Calculations with GPAW 26.7.0 at the GLLB-SC level are used to find the pressure at which BaZrO3 (cubic perovskite) has a band gap of 6.180 eV ± 0.004 eV. Structure relaxation was carried out with PBE prior to the calculations reported here. Runs exist for 0, 1.5, 3 and 4.5 GPa only. Other settings are not covered.

At 0 GPa, the first calculation yields 6.124 eV. 3 GPa is run second. The first run used an extreme setting and gave too low a value, which leaves only settings on one side. The value for 3 GPa is 6.179 eV. The result matches 6.180 eV within the tolerance. The search ends after two runs.